We want the density of HfSiSn2O8 (Cmmm) to equal 7.287 g/cm³, within 0.020 g/cm³. The setting we vary is the biaxial strain in the (001) plane. Each run is a PBEsol calculation in ABINIT. Keep in mind that only a few settings are available. They are -1.5, 0, +1.5 and +3 %.

Our starting point is +1.5 %. There the calculation gives 6.999 g/cm³. The current value is too low. Here the physics helps, since stretching a crystal usually lowers its density. The next setting is therefore −1.5 %. It gives 7.294 g/cm³. This result is within the tolerance. No more runs are needed.